The task: find, among 12 films that contain indium, a crystal whose ionisation energy comes within 0.08 eV of 4.76 eV. Quantum ESPRESSO 7.5 computes one candidate after the other with LDA. Each candidate's band gap comes from earlier calculations and appears in the table below.

| candidate | crystal structure | film | band gap (eV) |
|---|---|---|---|
| GaIn2As3(100) | I-4m2 | 8.3 Å | 0.771 |
| MgGaInO4(11-20) | R3m | 5.0 Å | 1.701 |
| Al3In2As3P2(11-20) | R3m | 4.0 Å | 1.759 |
| InN(11-20) | wurtzite | 5.3 Å | 0.350 |
| Y2Ga5In3N10(11-20) | – | 8 Å, Y at the surface | 1.243 |
| GaInN2(11-20) | P3m1 | 8.3 Å | 0.781 |
| ScInO3(11-20) | R3c | 10.7 Å | 2.356 |
| GaInSb2(11-20) | R3m | 8.9 Å | 0.598 |
| Al4InSbAs4(010) | Imm2 | 8.2 Å | 0.784 |
| Ga3InO6(100) | – | 12 Å, In at the surface | 2.237 |
| In3SbAsP(100) | Imm2 | 4.3 Å | 0.943 |
| AlGaInN3(001) | P2_1 | 9.8 Å | 1.667 |

The search draws on a trend in earlier results for films that contain indium. Those with a larger band gap mostly show a higher ionisation energy.

For GaIn2As3(100), the first candidate, the calculation returns 5.02 eV. Too high. We turn to GaInSb2(11-20), whose band gap is smaller at 0.598 eV, and obtain 4.76 eV. The result meets the target of 4.76 eV, so this crystal is the answer.